To find the share of Ba replaced by Sr at which Ba6GaBiO2 (P4/mmm) had a mean nearest-neighbour distance of 2.8069 Å, within 0.0080 Å, a series of r2SCAN+rVV10 calculations was run in the unnamed code. Only the settings 0, 16.7, 50, 83.3 and 100 % were available for the runs.

The first run, at 0 %, gave 2.9176 Å. Since the first run was at the limit of the range and gave too high a value, every remaining candidate lay on one side of it. The following run used 50 % and returned 2.8031 Å. This was within the tolerance, and the search ended there.